## The volume per atom of LiAl (Fd-3m) as a function of strain along [111] under uniaxial stress

For LiAl (Fd-3m), the strain along [111] under uniaxial stress is sought at which the volume per atom equals 16.13 Å³ within a tolerance of 0.04 Å³. The volume per atom is calculated with r2SCAN using the unnamed code. Calculations are available only at -3, -1.5, 0, +1.5 and +3 %.

The first run, at 0 %, gives 15.95 Å³. The value obtained so far is too low. Since stretching a crystal usually gives it more volume, the next setting is +1.5 %, which gives 16.15 Å³. The result meets the target of 16.13 Å³ within the tolerance, so the search stops after two runs. By interpolation between the runs, the exact target of 16.13 Å³ would correspond to about +1.35 %.